## A target ionisation energy among films that contain antimony

Among 13 films that contain antimony, one with an ionisation energy of 5.06 eV is sought, within 0.04 eV. The ionisation energy comes from PBEsol runs in VASP, one candidate after the other. Known values of the mean nearest-neighbour distance, from earlier calculations:

```
candidate           crystal structure                    film  mean nearest-neighbour distance (Å)
Li3Sb(110)                      Fm-3m                   6.9 Å                                 2.69
SrCd2Sb2(11-20)                     –  9 Å, Sb at the surface                                 2.92
Ga2In2SbAs3(11-20)                R3m                   4.2 Å                                 2.51
Ga2In3SbAs4(100)                 Imm2                   6.4 Å                                 2.56
TlSbPBr(11-20)                    R3m                   4.0 Å                                 2.69
BiSbSe3(010)                       Cc                   7.5 Å                                 2.65
GaInSbAs(11-20)                  P3m1                   4.3 Å                                 2.51
Ga5Sb2As2P(11-20)                 R3m                   8.2 Å                                 2.45
In3Sb2As(11-20)                  P3m1                   9.0 Å                                 2.72
AlGaSbP(11-20)                    R3m                   6.1 Å                                 2.42
SrCd2SbP(11-20)                  P3m1                   9.0 Å                                 2.74
Al2GaInSb4(11-20)                 R3m                  11.0 Å                                 2.67
NaSbO2(001)                      C2/c                   6.6 Å                                 2.07
```

Among films that contain antimony, a larger mean nearest-neighbour distance has mostly gone with a lower ionisation energy in earlier results. The choice follows this trend. Al2GaInSb4(11-20) comes first. Its ionisation energy is 4.71 eV. The result falls short of the target, so a crystal with a smaller mean nearest-neighbour distance follows. Ga2In2SbAs3(11-20), with 2.51 Å, gives 5.10 eV. This crystal meets the target of 5.06 eV, and the search ends after two runs.